This entry searches 11 films that contain zinc for one with an electron affinity of 4.259 eV, allowing 0.030 eV. I calculate candidates in turn with PBE, using GPAW. The mean nearest-neighbour distance of each candidate is known from earlier calculations and is listed below.

| candidate | crystal structure | film | mean nearest-neighbour distance (Å) |
|---|---|---|---|
| ZnHgSeS(11-20) | R3m | 4.1 Å | 2.37 |
| ZnCdSe2(11-20) | P3m1 | 10.5 Å | 2.50 |
| Zn4TeSeS2(010) | Cm | 10.1 Å | 2.38 |
| Zn3SO2(100) | Imm2 | 6.9 Å | 1.99 |
| MgZn2CdO4(11-20) | P3m1 | 6.7 Å | 1.96 |
| ZnCd4Te5(100) | Imm2 | 6.9 Å | 2.74 |
| ZnCd2Se3(100) | I-4m2 | 8.5 Å | 2.54 |
| ZnHg2SeS2(11-20) | P3m1 | 6.2 Å | 2.45 |
| MgZn2O3(010) | Imm2 | 19.6 Å | 1.97 |
| ZnSe(110) | zinc blende | 8.0 Å | 2.43 |
| ZnBi(001) | Pbca | 4.2 Å | 2.65 |

For films that contain zinc, earlier results suggest that a larger mean nearest-neighbour distance mostly goes with a smaller electron affinity, and the choice of candidates follows this.

1. First candidate: Zn4TeSeS2(010), with an electron affinity of 3.772 eV.
2. Too low, so I pick Zn3SO2(100), whose mean nearest-neighbour distance is smaller at 1.99 Å. Its result is 4.283 eV.

So this is the crystal that fits the target of 4.259 eV. The search ends after two runs.